Adjusting the biaxial strain in the (001) plane to set the mean nearest-neighbour distance of TaWMo2Si8 (I-4m2)

We determine, through calculations with PBE in VASP 6.6.1, the biaxial strain in the (001) plane at which the mean nearest-neighbour distance of TaWMo2Si8 (I-4m2) equals 2.6355 Å within 0.0010 Å. Because the runs could be performed only at 0, +1, +2 and +3 %, the search for the wanted value is restricted to these settings.

The first run, at +1 %, gives 2.6331 Å. That value falls short of the target, but one run alone does not tell which way to move, so we add a run at 0 %, which gives 2.6361 Å. That is close enough to the target of 2.6355 Å, and the search is complete after two runs.